## Finding the strain along [11-20] under uniaxial stress at which CoIr (R-3m) reaches a set volume per atom

Calculations with PBE in GPAW determine at which strain along [11-20] under uniaxial stress the volume per atom of CoIr (R-3m) reaches 13.03 Å³, to within 0.01 Å³. No setting other than -0.8, 0, +0.8 and +1.6 % can be run.

A first calculation at 0 % returns 12.92 Å³. The value so far is too low. Since stretching a crystal usually gives it more volume, the next run uses +1.6 %, which gives 13.03 Å³. That result meets the target of 13.03 Å³ within the tolerance. The search stops after two runs.